**Tuning the lattice parameter a of BaTiO3 (R3m) by share of Ba replaced by Sr**

The aim is to find the share of Ba replaced by Sr at which the lattice parameter a of BaTiO3 (R3m) reaches 5.69 Å, within 0.01 Å. Calculations with PBE in VASP 6.6.1 answer this. Only the settings 0, 33.3, 66.7 and 100 % were available for the runs.

The starting point is 100 %. It gives 5.58 Å. Since the first setting lies at one end of the range, a result that is too low leaves only one side open. The search moves to 66.7 %. This run gives 5.64 Å. Fitting a straight line to the last two runs points to about 39 %. We take 33.3 % as the nearest option. The result is 5.69 Å. The tolerance is met, and the search stops after three runs.

For reference, every run from this screening is given below. The rows follow the order of execution.

| share replaced (%) | a (Å) |
|---|---|
| 100 | 5.58 |
| 66.7 | 5.64 |
| 33.3 | 5.69 |